## Searching among crystals of space group P4/mmm for a target density

To find a crystal with a density of 2.655 g/cm³, within 0.400 g/cm³, among 13 crystals of space group P4/mmm, the candidates are calculated successively with SevenNet-l3i5 in SevenNet 0.13.0. The table below gives the mean atomic mass of every candidate, which is known in advance.

| candidate | mean atomic mass (u) |
|---|---|
| ScNbPb2O6 | 64.8 |
| Ba2LaTaO6 | 69.1 |
| Ba2YCu3O8 | 48.7 |
| InAuSe | 130.3 |
| MnIn2Ni4Re | 88.2 |
| WMoN2 | 77.0 |
| FeCu3 | 61.6 |
| CaYAsS | 59.0 |
| CdPt | 153.7 |
| SrZrTi2O6 | 37.1 |
| Ca6SiGeO2 | 37.3 |
| BaCaTi2O6 | 36.9 |
| YHF2 | 32.0 |

For crystals of space group P4/mmm, earlier results suggest that a higher mean atomic mass usually accompanies a higher density, and the candidates are chosen with this in mind.

The first candidate is BaCaTi2O6, for which the density comes out as 4.932 g/cm³.

Being too high, this value points to a crystal with a lower mean atomic mass. YHF2, with 32.0 u, is calculated next and gives 2.583 g/cm³.

The calculation for YHF2 gives 2.583 g/cm³, which meets the target after two runs.